### Crystals that contain titanium: a search by mean nearest-neighbour distance

The question is which of 10 crystals that contain titanium has a mean nearest-neighbour distance of 2.162 Å, to within 0.020 Å. To answer it, we calculate the mean nearest-neighbour distance candidate by candidate, using PBEsol in VASP. Here is the mean atomic mass of each candidate, which is already known:

| candidate | structure | mean atomic mass (u) |
|---|---|---|
| Ti4Cu3Ag | Amm2 | 61 |
| TiPdSi | half-Heusler | 61 |
| MgTiIn2N4 | P-6m2 | 45 |
| TiNi2Pt | Heusler | 90 |
| Ti3Fe3Sn2 | P-6m2 | 69 |
| ZrTiSi2O8 | P1 | 27 |
| CsLaTiNbO6 | F-43m | 51 |
| Ti2TaPd3Si3 | Amm2 | 76 |
| Ti2VCN2 | C2 | 31 |
| TiAlPtRu | P4mm | 93 |

Here is a helpful pattern from earlier results: among crystals that contain titanium, the mean atomic mass and the mean nearest-neighbour distance mostly rise together. So we let the mean atomic mass guide our choice.

Our first candidate, MgTiIn2N4, gives 2.070 Å.

The value is below the target. We move to a higher mean atomic mass and pick CsLaTiNbO6, with 51 u, which gives 2.167 Å.

This crystal meets the target of 2.162 Å, so no more candidates need to be checked. In total the search took two runs.